Using PBEsol in VASP 6.6.1, we search for the biaxial strain in the (100) plane at which the band gap of Al2In2Sb3As (Pmm2) equals 0.421 eV within 0.001 eV. The settings you can choose from are -1.6, -0.8, 0 and +0.8 %, and nothing in between can be run.

We start at 0 % and get 0.324 eV.

This value is below the target. With only one point, the direction is not yet clear, so we try +0.8 % next and get 0.188 eV.

Fitting a straight line through the last two runs gives about −0.57 % for the target. The next run is therefore at −0.8 %, the nearest available setting, and gives 0.417 eV.

That moved toward the target, but not far enough. The next run is further on, at −1.6 %, and gives 0.423 eV.

No setting reaches the target. The neighbouring settings −1.6 % and −0.8 % give results on either side of 0.421 eV, but neither is within the tolerance. The closest is −1.6 %, with 0.423 eV. A straight line between the two results reaches 0.421 eV at about −1.33 %.